## Locating a chosen band gap among crystals of three elements

Calculations with GLLB-SC, carried out in GPAW 26.7.0 for one candidate after another, are used to find which of 17 crystals of three elements has a band gap of 3.664 eV within 0.200 eV. For the structures themselves, a prior relaxation with LDA was used.

The following table gives the mean atomic mass, known already, for all candidates.

| candidate | structure | mean atomic mass (u) |
|---|---|---|
| GeSnO4 | Pmn2_1 | 42.6 |
| Si3SnO8 | C2/m | 27.6 |
| SiGeO4 | C2 | 27.5 |
| MgZnO2 | P3m1 | 30.4 |
| TiGeO4 | Pmn2_1 | 30.7 |
| Rb2TeCl6 | Fm-3m | 56.8 |
| Zr3TiO8 | I-42m | 37.5 |
| GaPO4 | P3_121 | 27.4 |
| SrZrN2 | R-3m | 51.7 |
| SrTiO3 | P4mm | 36.7 |
| CaZrO3 | P3m1 | 35.9 |
| ScAl5N6 | R3 | 22.0 |
| Hf3Si3N8 | R3 | 52.3 |
| MgPbSe2 | P3m1 | 97.4 |
| CdZnS2 | P-4m2 | 60.5 |
| ZrHfS4 | Pmmn | 66.3 |
| ZnHgS2 | P3m1 | 82.5 |

For crystals of three elements, earlier results link a higher mean atomic mass to a smaller band gap in most cases. The choice of the next candidate follows this rule.

1. A first calculation, for GaPO4, yields a band gap of 8.208 eV.
2. This is too high, so a crystal with a higher mean atomic mass comes next: ZrHfS4, with 66.3 u. It gives 1.724 eV.
3. According to a straight line through the two most recent results, the target corresponds to a mean atomic mass of about 54.7 u. Of the crystals not yet calculated, Rb2TeCl6, with 56.8 u, lies nearest, and it gives 3.589 eV.

The crystal sought is therefore this one, found within the tolerance of the target after three runs.